The aim is to find the strain along [0001] under uniaxial stress that gives Si3Ge2Sn5 (R3m) a volume per atom of 28.42 Å³, to within 0.03 Å³. Runs with PET-MAD-S 1.6 in UPET 0.3.1 settle the question. Runs are available only at the following settings: -1.5, 0, +1.5 and +3 %.

A first run at 0 % yields 27.97 Å³. At this point the value is too low. We know that stretching a crystal usually gives it more volume. Following that, the next choice is +1.5 %, and the result is 28.20 Å³. From a straight line through the two latest results, the target should be reached at roughly +2.9 %. At +3 %, the nearest setting available, the result is 28.42 Å³. The result lies within the tolerance, and the search is finished.

Each run described above appears in the table below, in the order in which it was carried out.

```
strain (%),volume per atom (Å³)
0,27.97
1.5,28.20
3,28.42
```